This section searches 12 crystals that contain zinc for an elastic constant C11 of 84.64 GPa, with a tolerance of 2.00 GPa. The elastic constant C11 is calculated for each candidate in turn, with Stillinger-Weber in LAMMPS.

The table below lists the volume per atom of every candidate, taken from earlier calculations.

```
candidate     structure  volume per atom (Å³)
Zn6Te5Se           P31m                27.341
Zn3Cd2Te3Se2        R3m                28.055
ZnHgSe2           P-4m2                25.320
ZnCdSe2            P3m1                25.079
ZnHg3Se4           P3m1                26.626
Zn2CdTe2Se        I-4m2                28.131
Zn2TeSe           I-42d                25.603
Zn2SeS              R3m                21.426
ZnCd4Te4Se        I-4m2                31.493
Zn4CdTe2Se3         R3m                25.834
HgZnTe2          P6_3mc                30.883
Zn2CdTe3           P3m1                30.128
```

The choice is guided by a trend seen in earlier results for crystals that contain zinc: those with a larger volume per atom mostly show a lower elastic constant C11.

First, HgZnTe2 is calculated. Its elastic constant C11 is 77.63 GPa. The result is below the target. The next candidate, Zn2CdTe3, has a smaller volume per atom of 30.128 Å³ and gives 84.87 GPa. This crystal is the one that was looked for, so the search ends after two runs.